We want the thickness of a hydrogen-capped film with (110) faces at which C (diamond) has a band gap of 3.648 eV, within 0.020 eV. To find it, runs are made with PBE0@PBE in GPAW. All structures had first been relaxed with PBEsol, and the calculations were then done on them. A run may be requested at 3.8, 5, 6.3 and 7.5 Å, but not at any other setting.

The first run, at 3.8 Å, gives 4.237 eV. With the first setting already at the limit of the range and its result too high, every remaining candidate lies on one side. Next in line is 6.3 Å, with a result of 3.660 eV. This is within the tolerance of the target, and the search is complete.